Sought: the biaxial strain in the (0001) plane at which Li2TaNbO6 (R3) has a mean nearest-neighbour distance of 1.957 Å, within 0.002 Å. Calculations with CHGNet 0.3.0 in the chgnet package. The available settings are limited to 0, +1, +2 and +3 %.

At 0 % the value is 1.952 Å. It is known that stretching a crystal usually moves its atoms apart. With the value too low, this favours +1 %, which gives 1.960 Å. Search ended without a match. Results for the adjacent settings 0 % and +1 % enclose 1.957 Å but are outside tolerance. +1 % comes closest with 1.960 Å, and a straight line between the two crosses the target near +0.6 %.